Using PBEsol in VASP, we look for the share of Ga replaced by In that brings the density of Al2Ga3Sb5 (Cm) to 5.047 g/cm³, within 0.007 g/cm³. Any answer must be taken from the settings that can actually be run, which are 0, 16.7, 50, 83.3 and 100 %.

A first calculation at 83.3 % yields 5.142 g/cm³. That is too high, and a single run does not show which way to go, so a second run is made at 100 %. It gives 5.159 g/cm³. Wrong direction, then: the next run is on the other side, at 50 %, and gives 5.101 g/cm³. From a straight line through the last two runs, the target should lie near 3 %. A run at 0 %, the nearest setting on offer, gives 5.019 g/cm³. A straight line through the last two runs reaches the target at about 17 %. The nearest available setting is 16.7 %, which gives 5.046 g/cm³. That is within the tolerance, and the search is complete.